I want the strain along [001] under uniaxial stress at which the volume per atom of RuGe (CsCl type) reaches 13.317 Å³, within 0.020 Å³. I calculate it with PBEsol in VASP 6.6.1. I can only run the calculation at -2.4, -1.2, 0, +1.2 and +2.4 %.

Starting point 0 %. Result: 13.485 Å³. Current result: too high. Because stretching a crystal usually gives it more volume, the next setting is −1.2 %. It gives 13.402 Å³. From a straight line through the last two runs: about −2.4 %. Next run at −2.4 %, the closest I can use. Result: 13.316 Å³. That is within the tolerance, so I stop here.